Identifying, among crystals of space group I-42d, a crystal with a specified minimum optical phonon frequency

To find a crystal with a minimum optical phonon frequency of 50.29 cm⁻¹, within 5.00 cm⁻¹, among 13 crystals of space group I-42d, the candidates are calculated successively with PBE in VASP 6.6.1.

The table below gives the mean atomic mass of every candidate, which is known in advance.

| candidate | mean atomic mass (u) |
|---|---|
| MgSnAs2 | 73 |
| ZnSiAs2 | 61 |
| ZnBeSe2 | 58 |
| BeSiAs2 | 47 |
| GeSe2 | 77 |
| AlAgS2 | 50 |
| MgSnP2 | 51 |
| GaAgTe2 | 108 |
| ZnBeS2 | 35 |
| SiO2 | 20 |
| LiAlTe2 | 72 |
| MgSnN2 | 43 |
| BeSiN2 | 16 |

For crystals of space group I-42d, earlier results suggest that a higher mean atomic mass usually accompanies a lower minimum optical phonon frequency, and the candidates are chosen with this in mind.

The search begins with MgSnAs2, whose minimum optical phonon frequency is calculated to be 61.02 cm⁻¹. To lower the result, the search moves to a higher mean atomic mass, selecting GeSe2 (77 u). The value obtained is 46.13 cm⁻¹. With this value, the crystal meets the target of 50.29 cm⁻¹ and the search is complete after two runs.